The aim is to find, among 15 crystals that contain barium, a crystal whose shear modulus is 24.31 GPa, to within 2.00 GPa. Candidates are calculated one after the other using PET-OMAD-S in UPET. From earlier calculations, the candidates have the following values of mean nearest-neighbour distance.

\begin{tabular}{lrr}
\hline
candidate & structure & mean nearest-neighbour distance (Å) \\
\hline
Ba2ZnTeO6 & Fm-3m & 2.1856 \\
BaO & zinc blende & 2.5553 \\
Ba2SrHg3 & P-3m1 & 3.4516 \\
BaCaMg4As4 & P2/m & 2.7548 \\
BaO2 & I4/mmm & 1.8669 \\
BaMgGa3 & I-4m2 & 2.8135 \\
Ba3Mo2O7 & I4/mmm & 2.1936 \\
BaAgAs & P-6m2 & 2.9021 \\
BaMoO4 & I4\_1/a & 1.9339 \\
Ba4BiSb & P4/mmm & 3.5586 \\
BaSr3S4 & Pm-3m & 3.0406 \\
BaAgBi & P6\_3/mmc & 3.1117 \\
BaSrWMoO8 & I-4 & 1.9278 \\
Ba3GeSe4 & P4/mmm & 3.0387 \\
BaICl & P4/nmm & 3.2375 \\
\hline
\end{tabular}

For crystals that contain barium, earlier results point to a simple pattern: the mean nearest-neighbour distance and the shear modulus tend to move in opposite directions. A larger mean nearest-neighbour distance mostly means a lower shear modulus, and the choice follows from that. Starting with BaSr3S4, the calculation gives 29.65 GPa. Too high. Moving to a larger mean nearest-neighbour distance, the next choice is BaICl (3.2375 Å), which yields 11.81 GPa. A straight line through the last two results puts the target at a mean nearest-neighbour distance of about 3.0995 Å. Of the candidates left, BaAgBi comes nearest, at 3.1117 Å, and gives 22.60 GPa. That is close enough to 24.31 GPa, which makes this the crystal the search was after.